In this exercise, the pressure is varied until the change in volume per atom of MgSnH3 (Cmcm) equals -11.83 % within 0.50 %. The values are calculated with PBEsol using VASP. Calculations are available only at the following settings: 2, 4, 6 and 8 GPa.

The calculation at 2 GPa, our starting point, gives -4.66 %. The first run was made at the extreme setting, and the value obtained is too high. Only settings on one side remain, so 4 GPa is taken next. It gives -8.34 %. A linear estimate from the last two results places the target near 5.9 GPa. We therefore run at 6 GPa, the nearest setting available, and obtain -11.49 %. The result is within the tolerance, so the target of -11.83 % is met and no further runs are needed.